## On the share of As replaced by P required for a prescribed density of ScAs (rock salt)

The target is a density of 4.31 g/cm³ for ScAs (rock salt), within 0.08 g/cm³. The corresponding share of As replaced by P is located by a sequence of PBEsol calculations in VASP 6.6.1. Only the settings 0, 25, 50, 75 and 100 % are accessible to the calculations.

Starting at 25 %, the calculation returns 4.65 g/cm³. This is too high, and a single run does not show in which direction to move. A second run is therefore made at 0 %, giving 5.01 g/cm³.

From a linear estimate based on the last two runs, the target lies at about 49 %. The next run is therefore made at 50 %, the nearest available setting, and gives 4.28 g/cm³. This value meets the target of 4.31 g/cm³ within the tolerance, and no further run is needed.